Out of 11 crystals of space group I-4m2 that contain oxygen, which one comes to an elastic constant C11 of 107.30 GPa, within 8.00 GPa? We check the candidates one after another with MACE-MPA-0 in MACE 0.3.16. Earlier calculations already give the volume per atom of each candidate, as listed below.

| candidate | volume per atom (Å³) |
|---|---|
| TaNbAl2O8 | 11.0 |
| TaInSi2O8 | 11.0 |
| YNbSiGeO8 | 12.0 |
| HfSiGeSnO8 | 11.4 |
| LuScAs2O8 | 12.5 |
| TiNbSiGeO8 | 10.9 |
| LuTaO4 | 14.5 |
| TaNbB2O8 | 9.1 |
| TaNbGa2O8 | 11.4 |
| CeGd2O3 | 19.5 |
| NbGaO4 | 12.7 |

Among crystals of space group I-4m2 that contain oxygen, a larger volume per atom has mostly gone together with a lower elastic constant C11 in earlier results. That helps decide which candidate to try.

NbGaO4 goes first, and its elastic constant C11 comes out at 261.08 GPa.

The result is above the target, so we turn to a crystal with a larger volume per atom, namely LuTaO4 (14.5 Å³), which gives 327.05 GPa.

With LuTaO4, the value moved away from the target rather than toward it. The volume per atom is a guide, not the whole answer, so we carry on. Result above target. Next candidate CeGd2O3, whose volume per atom of 19.5 Å³ is larger. It gives 106.78 GPa.

That settles it: this crystal is the one we were after.